### Setting the volume per atom of Si (I4/mmm) by adjusting the share of Si replaced by Ge

I want the share of Si replaced by Ge at which Si (I4/mmm) has a volume per atom of 24.21 Å³, to within 0.10 Å³. To find it, I run Tersoff calculations in LAMMPS. Runs are only possible at 0, 37.5, 62.5, 87.5 and 100 %.

The first run, at 87.5 %, gives 23.77 Å³. The result falls short of the target. I do not yet know the direction, so I try 62.5 % next, giving 23.00 Å³. Wrong direction. I switch to the other side, at 100 %, and find 24.16 Å³. That is close enough to the target of 24.21 Å³, and I stop.